The task was to find which of 12 crystals of 5 elements has a volume per atom of 32.2 Å³, within 0.8 Å³. The volume per atom was calculated for one candidate at a time with MACE-MPA-0 in MACE 0.3.16. The table below gives the known mean atomic mass for every candidate.

| candidate | structure | mean atomic mass (u) |
|---|---|---|
| AlInSiGeO7 | P1 | 32.2 |
| La3YTa2Nb2O16 | C2 | 54.6 |
| ZrHfSnPb3O9 | P3m1 | 76.9 |
| Zr2HfMoC2N2 | Pm | 63.6 |
| Ge2Sn2TeSeS2 | Pmm2 | 81.7 |
| Mg3Zn3TeSe3S2 | Pm | 58.1 |
| Cr3Ag2TeSe4S2 | P3 | 73.3 |
| GeSnSb2Te3Se2 | Cm | 108.4 |
| Ta2VWSi6Ge2 | I4mm | 75.9 |
| CsRbK2Nb4O12 | I4/mmm | 43.0 |
| K3TaNb2B2O12 | Amm2 | 34.9 |
| Mg2ZnHgTe3Se | Aem2 | 97.0 |

Earlier results for crystals of 5 elements showed that those with a higher mean atomic mass mostly had a larger volume per atom. This trend was used to choose the next candidate.

A first calculation for Mg3Zn3TeSe3S2 returned 25.2 Å³. The value was below the target. ZrHfSnPb3O9 followed, with a higher mean atomic mass of 76.9 u, and yielded 14.8 Å³. ZrHfSnPb3O9 did not follow the rule of thumb: its result moved away from the target. The mean atomic mass alone was therefore not decisive, and further candidates were calculated. To bring the value up, a higher mean atomic mass was needed. GeSnSb2Te3Se2, at 108.4 u, was calculated and returned 31.8 Å³. This crystal fulfilled the target, 32.2 Å³, and the search ended after three runs.